### Search for the biaxial strain in the (0001) plane that gives MgTe (wurtzite) a target mean nearest-neighbour distance

Sought: the biaxial strain in the (0001) plane at which the mean nearest-neighbour distance of MgTe (wurtzite) reaches 2.731 Å, within 0.002 Å. This is answered by calculations with MACE-MPA-0+D3(BJ) in MACE 0.3.16. Runs can be performed at the following settings only: -4.5, -3, -1.5 and 0 %.

At −1.5 %, the first result is 2.760 Å. So far the result is too high. It is known that stretching a crystal usually moves its atoms apart. The next setting was therefore −3 %, which gave 2.744 Å. A linear estimate from the last two runs puts the target near −4.2 %. The closest setting available is −4.5 %, which gives 2.731 Å. At −4.5 % the result, 2.731 Å, meets the target. The search stops here.